Finding the pressure that sets the lattice parameter a of BN (R3m)

The lattice parameter a of BN (R3m) should come to 2.501 Å, give or take 0.001 Å. We vary the pressure and compute the lattice parameter a with rev-vdW-DF2 in VASP. Calculations exist for 0, 1.5, 3 and 4.5 GPa and for no other settings.

First run: 0 GPa, giving 2.511 Å. So far the result is too high. We know that pressure usually shortens the lattice parameters. This points to 3 GPa, which gives 2.504 Å. A linear estimate from the last two runs points to about 4.3 GPa. We run the nearest setting, 4.5 GPa, and get 2.501 Å. The value is close enough. The search ends after three runs.